Effect of isotropic strain on the pressure of Zr (hcp)

The question is at which isotropic strain the pressure of Zr (hcp) reaches 3.1 GPa, within 0.6 GPa. We answer it with PBEsol calculations in the unnamed code. Only the settings -3, -2.5, -2, -1.5, -1, -0.5, +0.5, +1, +1.5, +2.5 and +3 % can be used here, so any value in between has to be judged from these runs.

The first run, at +2.5 %, gives -6.5 GPa. The current value is too low, and compressing the lattice raises the pressure. This points to +1 % as the next setting. The run gives -2.8 GPa. From a linear estimate through the last two points, the target should be reached at roughly -1.39 %. Running at the nearest setting, -1.5 %, gives 4.8 GPa. Drawing a straight line through the last two results, the target falls at about -0.94 %. The nearest setting we can use is -1 %. It gives 3.1 GPa. That result is close enough to the target, and the search ends.